Goal: a mean nearest-neighbour distance of 1.765 Å for InBPN (P3m1), within 0.002 Å, by choice of thickness of a film with (11-20) faces. The runs are done with MACE-MPA-0 in MACE. Only the settings 5.1, 6.8, 8.4 and 10.1 Å are available for runs.

A first run at 10.1 Å returns 1.771 Å. The first result, taken at an end of the range, was too high. This leaves only one direction open. Running with 6.8 Å gives 1.754 Å. We now know the answer lies between 6.8 Å and 10.1 Å. At 8.4 Å the result is 1.765 Å. The result lies within the tolerance, and the target of 1.765 Å is met after three runs.